The pressure is sought at which the volume per atom of NaSn2As2 (R-3m) reaches 24.78 Å³, within 0.09 Å³. This is answered by calculations with PET-OMAD-S in UPET. Available settings: 0, 1, 2 and 3 GPa. No other settings can be run.

The first run is made at 2 GPa. It gives 24.20 Å³. 0 GPa is chosen next. The reason is that the current value is too low and pressure lowers the volume per atom. The run at 0 GPa gives 25.48 Å³. A straight line through the last two runs reaches the target at about 1.1 GPa. The nearest available setting is 1 GPa. It gives 24.79 Å³. The result is close enough to 24.78 Å³, and the search is complete.